The aim was to find which of 14 zirconium-doped crystals had a change in volume per atom of -1.67 %, within 0.20 %. The change in volume per atom was calculated for one candidate at a time with r2SCAN+D3(BJ)-ATM in the unnamed code. Earlier calculations had already given the distance to the site's neighbours for every candidate. These values are shown in the table.

```
candidate   crystal structure                      defect  mean distance to neighbours (Å)
MoP2                   Cmc2_1  Zr-doped, cell of 36 atoms                            2.588
Sr3Ti2O7               I4/mmm  Zr-doped, cell of 48 atoms                            2.045
HgTe              zinc blende  Zr-doped, cell of 32 atoms                            2.827
In5AgSe4S4              P-42m  Zr-doped, cell of 28 atoms                            2.497
TaVC2                  P4/mmm  Zr-doped, cell of 32 atoms                            2.208
ScPtSb           half-Heusler  Zr-doped, cell of 48 atoms                            2.717
NbB2                   P6/mmm  Zr-doped, cell of 24 atoms                            2.464
ScTaO4                   Pnc2  Zr-doped, cell of 24 atoms                            2.103
LiNbO3                    R3c  Zr-doped, cell of 40 atoms                            2.120
Na3VO4                  I-42m  Zr-doped, cell of 32 atoms                            1.962
PaPt3                P6_3/mmc  Zr-doped, cell of 24 atoms                            2.898
KNbO3                    Amm2  Zr-doped, cell of 40 atoms                            2.092
CaTa4O11               P6_322  Zr-doped, cell of 32 atoms                            2.080
LaY3O6                   P3m1  Zr-doped, cell of 40 atoms                            2.136
```

The search drew on earlier results for zirconium-doped crystals, in which a larger distance to the site's neighbours mostly coincided with a smaller change in volume per atom.

The search began with Zr-doped TaVC2, which gave 1.10 %. Above target, so the search moved to a larger distance to the site's neighbours: Zr-doped HgTe (2.827 Å) gave 0.56 %. Too high. A larger distance to the site's neighbours was sought, and Zr-doped PaPt3, at 2.898 Å, gave -1.54 %. This was the crystal sought, and the search for -1.67 % ended after three runs.